### Searching films that contain germanium for a target ionisation energy

The aim is to find a crystal among 10 films that contain germanium whose ionisation energy is 4.436 eV, accurate to 0.100 eV. Candidates are run one at a time with r2SCAN+rVV10 in VASP. Structures were not relaxed in these runs but taken from a prior relaxation with PBEsol.

We already have the band gaps of all the candidates from earlier work:

<table>
<tr><th>candidate</th><th>crystal structure</th><th>film</th><th>band gap (eV)</th></tr>
<tr><td>Ge3Sn(11-20)</td><td>R3m</td><td>4.2 Å, H-capped</td><td>1.93</td></tr>
<tr><td>GeSnTeS(11-20)</td><td>R3m</td><td>8.3 Å</td><td>0.80</td></tr>
<tr><td>Si2GeSn(11-20)</td><td>R3m</td><td>8.2 Å, H-capped</td><td>1.40</td></tr>
<tr><td>Sr2Ca2SiGe(100)</td><td>Pmn2_1</td><td>9.8 Å</td><td>0.41</td></tr>
<tr><td>Al2Ge2O7(001)</td><td>C2/c</td><td>9.1 Å</td><td>4.07</td></tr>
<tr><td>SiGeO4(010)</td><td>Cmmm</td><td>9.2 Å</td><td>2.57</td></tr>
<tr><td>MgTi2GeO6(0001)</td><td>–</td><td>9 Å, Ge at the surface</td><td>2.73</td></tr>
<tr><td>Ge2SnSe2S(11-20)</td><td>P3m1</td><td>4.0 Å</td><td>1.29</td></tr>
<tr><td>PbGeO3(001)</td><td>C2/m</td><td>20.1 Å</td><td>1.50</td></tr>
<tr><td>GeTe(100)</td><td>–</td><td>12 Å, Ge at the surface</td><td>0.38</td></tr>
</table>

Previous results for films that contain germanium point to a trend: a larger band gap mostly comes with a higher ionisation energy. The search follows this trend.

The first candidate is Ge2SnSe2S(11-20), and its ionisation energy comes out as 5.083 eV.

The result is too high. Choosing a smaller band gap, we take GeSnTeS(11-20), whose band gap is 0.80 eV, and get 4.826 eV.

This is above the target, so we move to a crystal with a smaller band gap, namely Sr2Ca2SiGe(100) (0.41 eV), which gives 3.004 eV.

We have stopped the search here. The closest value we found was 4.826 eV, for GeSnTeS(11-20), whereas the results to date and the guiding rule put the band gap of the wanted crystal between 0.41 eV and 0.80 eV. None of the candidates not yet tried lies within that window.